Here we search for the biaxial strain in the (001) plane that brings the volume per atom of TaWMo (Fmm2) to 16.1 Å³, to within 0.1 Å³. Each trial is a calculation with PBE in VASP. Only -3, -1.5, 0, +1.5 and +3 % are available as settings for the runs, and any answer must be chosen from among them.

We begin with a first run at 0 %, which gives 16.6 Å³.

Since the result so far is too high and since stretching a crystal usually gives it more volume, the sensible next step is -3 %. Running it gives 16.1 Å³. The result lies within the tolerance, which means the search is finished. Reaching 16.1 Å³ took two runs.